We look for the thickness of a film with (11-20) faces at which Zn2Hg2TeSe2S (R3m) has an electron affinity of 3.94 eV. A result within 0.03 eV of this counts as a match. All runs use PBE in VASP 6.6.1. To answer this, we work with a short list of settings: 4.3, 6.4, 8.6 and 10.7 Å. No other settings can be used for the runs.

Our first calculation is at 8.6 Å, and the result is 4.46 eV. This is too high. From one run alone we cannot tell which way to move, so a second run is made at 6.4 Å. It gives 4.37 eV.

The value moved toward the target without reaching it. The next run goes further, to 4.3 Å, and gives 3.94 eV. That result lies within the tolerance, and we can stop here. The search took three runs.